The question is which of 10 crystals with the zinc-blende structure that contain nitrogen reaches a maximum zone-centre phonon frequency without LO shift of 528.60 cm⁻¹, within 8.00 cm⁻¹. I compute the candidates one by one with PBEsol in VASP 6.6.1. Below, the candidates are listed with their known mean atomic mass.

```
candidate  mean atomic mass (u)
GaN                        41.9
HfN                        96.2
MnN                        34.5
InN                        64.4
ZrN                        52.6
ScN                        29.5
BN                         12.4
NiN                        36.4
AlN                        20.5
ZnN                        39.7
```

My choice was guided by earlier results for crystals with the zinc-blende structure that contain nitrogen. In these, a higher mean atomic mass mostly comes with a lower maximum zone-centre phonon frequency without LO shift. For ZrN, the first candidate, I get 496.39 cm⁻¹. The result is too low. I move to a lower mean atomic mass and try GaN (41.9 u), which gives 533.32 cm⁻¹. This is the crystal I was looking for.